Goal: find, among 16 crystals that contain manganese, a crystal whose density of states at the Fermi level is within 0.05 states/eV per atom of 0.20 states/eV per atom. The density of states at the Fermi level of each candidate is calculated separately with PBE in VASP 6.6.1.

The table below lists the mean nearest-neighbour distance of every candidate, taken from earlier calculations.

```
candidate   structure  mean nearest-neighbour distance (Å)
Mn3CrTe4         C2/m                               2.8264
Mn3Cu3Sn2       P-6m2                               2.6391
Ba2MnSnO6      P4/mmm                               2.1648
MnNiPdPt         Pmmm                               2.6750
Ba2TiMnO6      P4/mmm                               2.1458
Mn4Bi3As        P-6m2                               2.7466
MnW              Cmmm                               2.5842
YMn2Sb2         P-3m1                               2.7929
Ba2ZrMnO6      P4/mmm                               2.1674
BaCaMn2O6      P4/mmm                               2.0854
Mn4Sb3As        P-6m2                               2.6767
Ba2HfMnO6      P4/mmm                               2.1647
Mn3Co3AsP2      P-62m                               2.3069
MgMnGe2N4          Cm                               1.8955
TaMnAlNi        F-43m                               2.5911
MnWSb2          P-3m1                               2.7367
```

For crystals that contain manganese, earlier results indicate that the density of states at the Fermi level is mostly higher where the mean nearest-neighbour distance is larger. The choice of candidates follows this trend.

Candidate 1, Mn3CrTe4, yields 0.46 states/eV per atom.

Above target, so the search moves to MnNiPdPt, with a smaller mean nearest-neighbour distance (2.6750 Å), and obtains 0.81 states/eV per atom.

For MnNiPdPt, the rule of thumb fails: the result moved away from the target. The mean nearest-neighbour distance alone does not settle the matter, so the search goes on. Since the value is above the target, the next candidate has a smaller mean nearest-neighbour distance: Mn3Co3AsP2 at 2.3069 Å, giving 0.50 states/eV per atom.

A linear estimate from the last two results points to a mean nearest-neighbour distance near 1.9507 Å. The closest remaining candidate is MgMnGe2N4, at 1.8955 Å, with 0.12 states/eV per atom.

Joining the last two results by a straight line gives a mean nearest-neighbour distance of roughly 1.9821 Å. Among those left, BaCaMn2O6 is nearest at 2.0854 Å. It yields 0.19 states/eV per atom.

This value matches the target of 0.20 states/eV per atom within the tolerance, so the search ends with this crystal.